I look among 9 films that contain magnesium for one with a surface energy of 1.13 J/m², within 0.05 J/m². Each candidate is calculated separately with r2SCAN in the unnamed code.

The table below lists the mean nearest-neighbour distance of each candidate, taken from earlier calculations.

| candidate | crystal structure | film | mean nearest-neighbour distance (Å) |
|---|---|---|---|
| MgPd2Pt5(100) | I4/mmm | 3.9 Å | 2.6581 |
| Mg2CdHgTe4(11-20) | P3m1 | 4.6 Å | 2.7391 |
| Mg2CdSe3(010) | Cc | 19.0 Å | 2.5617 |
| Mg2C(110) | antifluorite | 3.8 Å | 2.2152 |
| MgSiO3(001) | C2/m | 5.6 Å | 1.6808 |
| MgZn2Te3(100) | Imm2 | 6.5 Å | 2.6273 |
| MgBe2As2(11-20) | P-3m1 | 3.8 Å | 2.2894 |
| MgNb2S4(100) | Pnnm | 8.6 Å | 2.4540 |
| MgHgTe2(11-20) | R3m | 6.9 Å | 2.7658 |

Earlier results for films that contain magnesium show that those with a larger mean nearest-neighbour distance mostly have a lower surface energy. I use this to choose the next candidate.

I begin the search with Mg2CdHgTe4(11-20) and obtain 0.24 J/m². The result is below the target. I therefore choose Mg2C(110), with a smaller mean nearest-neighbour distance of 2.2152 Å, and get 1.31 J/m². By a straight line through the two latest results, the target should lie at a mean nearest-neighbour distance near 2.3033 Å. The remaining crystal closest to this is MgBe2As2(11-20) (2.2894 Å). Its result is 0.62 J/m². At this point I have to report that the search found nothing. From the rule I followed and the results collected, the mean nearest-neighbour distance of the wanted crystal should lie between 2.2152 Å and 2.2894 Å. No candidate still on my list has a mean nearest-neighbour distance in that range. For comparison, the closest result was Mg2C(110)'s, 1.31 J/m².